## Picking a crystal by its transverse speed of sound from crystals that contain selenium

Our task is to find, among 11 crystals that contain selenium, a crystal whose transverse speed of sound is 2.792 km/s, within 0.050 km/s. We use Stillinger-Weber in LAMMPS and calculate one candidate after another. Here is the volume per atom for each candidate, as found in earlier calculations:

| candidate | volume per atom (Å³) |
|---|---|
| Zn5CdSe2S4 (P3m1) | 21.606 |
| CdHg2SeS2 (Cmc2_1) | 25.965 |
| Hg7Te5Se2 (Cm) | 32.028 |
| Zn4SeS3 (P-43m) | 20.812 |
| Cd4HgTe3Se2 (R3m) | 31.352 |
| CdHg2Se3 (Imm2) | 27.992 |
| Cd5HgTe4Se2 (P3m1) | 31.846 |
| Zn3Cd3Te4Se2 (Pm) | 28.987 |
| Cd2HgSeS2 (I-4m2) | 25.849 |
| Zn2Cd4SeS5 (P3m1) | 23.395 |
| Hg4Te3Se (Cm) | 32.247 |

Earlier results tell us something useful about crystals that contain selenium: when the volume per atom is larger, the transverse speed of sound is mostly lower. This guides which candidate we pick.

We begin with Cd4HgTe3Se2, and the result is 1.860 km/s.

That is too low, so next we try a crystal with a smaller volume per atom: Zn2Cd4SeS5, whose volume per atom is 23.395 Å³. It gives 2.782 km/s.

This crystal matches the target of 2.792 km/s, so we are done after two runs.